## Finding the strain along [001] under uniaxial stress that gives Au (fcc) a chosen uniaxial stress

The question is which strain along [001] under uniaxial stress gives Au (fcc) a uniaxial stress of 0.5 GPa, with a tolerance of 0.1 GPa. Runs with PBEsol in SIESTA 5.4.2 settle it. The setting must come from the list -1.6, -0.8, +0.8 and +1.6 %, as these are the only values at which a run is possible.

The first run, at −0.8 %, gives −0.3 GPa. The value so far is too low. Since more stretching needs more tensile stress, the next run moves to +1.6 %, which gives 0.6 GPa. With this value inside the tolerance, the search stops. It takes two runs in all.